Here is how I searched 9 crystals that contain cadmium for a c-axis lattice thermal conductivity at 300 K of 3.8 W/(m K), within 0.3 W/(m K). The runs used PBEsol in VASP, one candidate at a time.

Earlier calculations give the Debye temperature for each candidate:

| candidate | structure | elastic Debye temperature (K) |
|---|---|---|
| Cd2HgSeS2 | I-4m2 | 185.4 |
| CaCd2As2 | P-3m1 | 269.6 |
| CdGeP2 | I-42d | 334.0 |
| Zn3CdSe4 | P-4m2 | 244.8 |
| MgCd2S3 | P3m1 | 245.1 |
| MgCd2Se3 | P3m1 | 195.7 |
| Al2CdSe4 | I-4 | 238.0 |
| SrCd2P2 | P-3m1 | 306.6 |
| CdGeO3 | R-3 | 424.2 |

The choice follows a trend seen for crystals that contain cadmium: where the Debye temperature is higher, the c-axis lattice thermal conductivity at 300 K is mostly higher too.

The first candidate was Zn3CdSe4. Its c-axis lattice thermal conductivity at 300 K came out at 6.4 W/(m K). That is too high, so I picked a crystal with a lower Debye temperature: MgCd2Se3, at 195.7 K. It gave 3.7 W/(m K). That matches 3.8 W/(m K) within the tolerance. This is the one. It took two runs.